**Selection of crystals of four elements by minimum direct gap**

Among 10 crystals of four elements, one with a minimum direct gap of 2.735 eV, within 0.100 eV, was sought. Each candidate was calculated in turn with PBE in Quantum ESPRESSO 7.5.

Values of the formation energy were available from earlier calculations for all candidates. They are collected in the table below.

| candidate | structure | formation energy (eV/atom) |
|---|---|---|
| GaInSnO5 | P2/m | -1.6669 |
| Y2Sc2Al3N7 | R-3m | -1.3763 |
| Ag6MoSiO8 | R3 | -1.0269 |
| La2YAl3O9 | Cmmm | -3.2321 |
| AlGa2InS6 | R3 | -0.6226 |
| Sc2AlGaSe6 | R3 | -1.1348 |
| Al2GaSbAs2 | Cm | -0.3274 |
| SrZr3Pb2O9 | P4/mmm | -2.6692 |
| ScAlIn2O6 | P-6m2 | -2.3547 |
| BaSc2Si2O8 | P-3c1 | -3.1304 |

Among crystals of four elements, a higher formation energy mostly went with a smaller minimum direct gap in earlier results, and the search made use of this.

The first candidate was ScAlIn2O6, with a minimum direct gap of 2.363 eV. Since the value was too low, SrZr3Pb2O9 was calculated next, as its formation energy of -2.6692 eV/atom was lower. The result was 2.719 eV. With this, the crystal matching 2.735 eV had been found, after two runs.